## Adjustment of biaxial strain in the (0001) plane toward a set minimum direct gap for MgZnSe2 (P3m1)

The aim was to find the biaxial strain in the (0001) plane at which the minimum direct gap of MgZnSe2 (P3m1) reached 1.326 eV, within 0.020 eV. Calculations with PBEsol in Quantum ESPRESSO were used. The crystal structures had been relaxed with PBE before these calculations. Runs were possible only at 0, +0.8, +1.6 and +2.4 %.

At +0.8 %, the first run gave 1.389 eV. Too high, but one point did not fix the direction. A second run at +2.4 % gave 1.196 eV.

A straight line through the last two runs reached the target at about +1.32 %. The nearest available setting, +1.6 %, gave 1.290 eV. No available setting satisfied the tolerance. The two neighbouring runs, +0.8 % and +1.6 %, enclosed 1.326 eV between them. The nearer result belonged to +1.6 % (1.290 eV), and linear interpolation indicated about +1.31 %.